The task is to find a crystal with a maximum zone-centre phonon frequency without LO shift of 465.8 cm⁻¹, within 20.0 cm⁻¹. There are 8 crystals that contain silicon to choose from. We calculate them one by one with PBEsol in Quantum ESPRESSO 7.5. For each candidate, earlier calculations provide the volume per atom. The following table collects them.

| candidate | structure | volume per atom (Å³) |
|---|---|---|
| InSiCN | P3m1 | 12.495 |
| PdSi | Pnma | 14.557 |
| SiSnC2 | P3m1 | 13.062 |
| SiGe | Ama2 | 21.267 |
| SrSi | Cmcm | 26.708 |
| LaNi2Si2 | I4/mmm | 15.866 |
| NiRuSi2 | P2_1 | 11.945 |
| NbMoSiC | P3m1 | 12.928 |

Among crystals that contain silicon, a larger volume per atom mostly goes with a lower maximum zone-centre phonon frequency without LO shift. Earlier results show this. It guides our choice.

Our first choice is InSiCN. The calculated maximum zone-centre phonon frequency without LO shift is 805.3 cm⁻¹. This lies above the target. So we move to a larger volume per atom. SiGe has 21.267 Å³ and gives 470.0 cm⁻¹. This is the crystal we want. It took two runs to find it.